To find which of 8 crystals of space group I-4 had an effective electron mass of 0.35 mₑ (tolerance 0.01 mₑ), I calculated the effective electron mass candidate by candidate using VASP with PBEsol.

I started from the band gap values that earlier calculations had produced for the candidates:

| candidate | band gap (eV) |
|---|---|
| Na2BeSnS4 | 2.3 |
| Zn2SiSnAs4 | 0.5 |
| LiAl2AgTe4 | 1.8 |
| AlPSe4 | 1.1 |
| ZnCuAgSiS4 | 1.1 |
| Ca2WTeO8 | 2.8 |
| SrZrSnPbO6 | 3.3 |
| HfSiGeSnO8 | 2.7 |

Among crystals of space group I-4, earlier results showed band gap and effective electron mass mostly rising together: a larger band gap usually meant a larger effective electron mass. This guided the choice.

1. The search began with SrZrSnPbO6, for which I got 0.42 mₑ.
2. That was too high, so I took a crystal with a smaller band gap next: HfSiGeSnO8, with a band gap of 2.7 eV. It gave 0.35 mₑ.

Since that was close enough to 0.35 mₑ, this crystal was the one sought.